Finding the strain along [0001] under uniaxial stress that gives Mo2As2O (R-3m) a chosen density

At which strain along [0001] under uniaxial stress does the density of Mo2As2O (R-3m) reach 5.791 g/cm³, to within 0.010 g/cm³? Calculations with LAK in VASP answer this. The choice is restricted to -1.5, 0, +1.5 and +3 %.

At +1.5 %, the first calculation gives 5.641 g/cm³.
The value so far is too low. Since stretching a crystal usually lowers its density, the next setting is 0 %, on the side this points to. It gives 5.717 g/cm³.
A straight line through the two latest points meets the target at roughly -1.5 %. Next is -1.5 %, the nearest available, giving 5.791 g/cm³.
This is close enough, and the search ends.